**Finding a crystal with a given effective electron mass among crystals of space group Imm2**

We now ask which of 10 crystals of space group Imm2 has an effective electron mass of 0.451 mₑ, within 0.050 mₑ, calculating the effective electron mass for one candidate at a time with PBE in VASP.

The table below gives the band gap of every candidate, taken from earlier calculations.

| candidate | band gap (eV) |
|---|---|
| YNbO4 | 3.8 |
| AlGaBP3 | 0.8 |
| Li3SiC2 | 1.1 |
| Hf3Ti3N8 | 0.8 |
| ZrTi2SnO8 | 1.8 |
| Zn3Cd4S7 | 1.2 |
| SrHfAl2O6 | 4.0 |
| BaHfAl2O6 | 3.9 |
| Zn3Cd4Te7 | 0.7 |
| Zn3Cd4Se7 | 0.6 |

Since earlier results for crystals of space group Imm2 mostly pair a larger band gap with a larger effective electron mass, we can use the band gap to steer the search among these candidates. Beginning with Zn3Cd4Te7, we find an effective electron mass of 0.061 mₑ. As the last result is too low, we pick ZrTi2SnO8, whose band gap of 1.8 eV is larger, and find 0.783 mₑ. A straight line through the last two results puts the target at a band gap of about 1.3 eV. Of the crystals left, Zn3Cd4S7 comes nearest, with 1.2 eV, and it gives 0.138 mₑ. So the search comes to an end without finding the crystal. If the guiding rule holds, its band gap ought to lie between 1.2 eV and 1.8 eV, and the results gathered so far agree with that, but no candidate we have not yet tried has a band gap in this range. The closest value we obtained was 0.138 mₑ, for Zn3Cd4S7.